In this exercise, we look for the share of Te replaced by Se at which MgTe (zinc blende) has a transverse speed of sound of 2.099 km/s, to within 0.020 km/s. The calculations use r2SCAN in VASP. The available runs cover 0, 25, 50, 75 and 100 %, and no other settings.

The calculation at 0 % comes out at 1.919 km/s.

Our first run sat at the end of the range of settings, and its value came out too low. Only settings on one side remain, so we try 25 % next, which gives 2.004 km/s.

Fitting a straight line through the last two runs gives about 53 % for the target. The next run is therefore at 50 %, the nearest available setting, and gives 2.096 km/s.

We are within the tolerance now, so the search stops here after three runs.